# Band gap across crystals of four elements: searching for a target value

The question is which of 12 crystals of four elements has a band gap of 2.7 eV, within 0.1 eV. The band gap is calculated with PBEsol in Quantum ESPRESSO 7.5, one candidate at a time. Here are the mean nearest-neighbour distances of the candidates, taken from calculations done before:

| candidate | mean nearest-neighbour distance (Å) |
|---|---|
| CsGeI2Br (Pmmm) | 3.07 |
| In4Sb2AsP (P-42m) | 2.66 |
| SrSe2C2N2 (C2/c) | 1.57 |
| NaPCO (R3m) | 1.68 |
| ScNbPb2O6 (Amm2) | 2.03 |
| SrAl2B2Se7 (R32) | 2.12 |
| Cs2AlInH6 (Fm-3m) | 2.12 |
| LaCuNCl (R3m) | 2.02 |
| AlGaAsP (Cm) | 2.38 |
| ZrHfPb2O6 (I4/m) | 2.18 |
| SrBiClO2 (Cmcm) | 2.46 |
| Ca6SiGeO2 (Fm-3m) | 2.53 |

Earlier results for crystals of four elements show that those with a larger mean nearest-neighbour distance mostly have a smaller band gap. That is a useful guide when choosing the next candidate. For Ca6SiGeO2, the first one tried, the band gap is 0.0 eV. That is too low, so the next candidate should have a smaller mean nearest-neighbour distance: SrSe2C2N2, with 1.57 Å. It gives 3.2 eV. A linear estimate from the last two results suggests a mean nearest-neighbour distance of about 1.72 Å. Among those left, NaPCO is closest with 1.68 Å. Its result is 2.6 eV. So this crystal is the one, found after three runs.